### Searching crystals of space group P6/mmm that contain iron for a target Young's modulus

Which of 9 crystals of space group P6/mmm that contain iron has a Young's modulus of 114.8 GPa, to within 5.0 GPa? Calculations with PET-OMat-S in UPET, one candidate at a time, answer this.

The table below lists the formation energy for each candidate, taken from earlier calculations.

```
candidate  formation energy (eV/atom)
ZrFe6Si6                        -0.50
TaFe6Si6                        -0.41
HfFe6Si6                        -0.48
LaFe3Sn2                        -0.04
ScFe3B2                         -0.43
LaFe5                            0.06
FeB2                            -0.08
TiFe6Si6                        -0.46
LaFe3Si2                        -0.43
```

Previous results for crystals of space group P6/mmm that contain iron point to a trend: a higher formation energy mostly comes with a lower Young's modulus. The search follows this trend.

A first calculation, for TiFe6Si6, yields a Young's modulus of 230.8 GPa. The result is too high. Choosing a higher formation energy, we take LaFe3Sn2, whose formation energy is -0.04 eV/atom, and get 119.1 GPa. This crystal is the one sought, which ends the search after two runs.